**Biaxial strain in the (111) plane needed for a chosen product of resistivity and mean free path in Rb (bcc)**

Goal: find the biaxial strain in the (111) plane that gives Rb (bcc) a product of resistivity and mean free path of 25.043 ×10⁻¹⁶ Ω m², to within 0.030 ×10⁻¹⁶ Ω m². Each run is a PBEsol calculation in the unnamed plane-wave code. Calculations exist for 0, +0.8, +1.6 and +2.4 % and for no other settings.

First run: 0 %, giving 24.868 ×10⁻¹⁶ Ω m². The first run used an end setting and gave a value that was too low. Only settings on one side remain. The next is +0.8 %, which gives 25.060 ×10⁻¹⁶ Ω m². This lies within the tolerance of the target. The search took two runs.